For AuCl3 (P2_1/c), we look for the biaxial strain in the (001) plane at which the median optical transition energy comes to 4.593 eV, within 0.005 eV. Each run is a calculation with r2SCAN+D3(BJ) in VASP 6.6.1. Calculations are available only at the following settings: 0, +0.75, +1.5 and +2.25 %.

At 0 %, the first calculation gives 4.522 eV. Since the first run already sat at one end of the range of settings and its value was too low, the remaining candidates all lie on one side of it. Of these, +0.75 % comes next, and it gives 4.557 eV.

From a straight line through the two most recent results, the target lies at about +1.52 %. So the next run is at +1.5 %, the nearest available setting. It gives 4.592 eV. That is close enough to 4.593 eV, and the search stops after three runs.